Dependence of the transverse strain of NbN (WC type) on strain along [11-20] under uniaxial stress

Calculations with PBEsol in VASP are used to find the strain along [11-20] under uniaxial stress at which NbN (WC type) has a transverse strain of 0.22 %, within 0.04 %. Runs are restricted to -2, -1, +1 and +2 %.

The search is started at +2 %, where −0.44 % is obtained.

Because a crystal that is stretched in one direction usually shrinks across it, and the value so far is too low, the search was moved to +1 %. A value of −0.22 % was found.

By linear estimate, the target should be reached at about −1.0 %. The next run is therefore made at −1 %, which gives 0.23 %.

This is within the tolerance, and the search ends after three runs.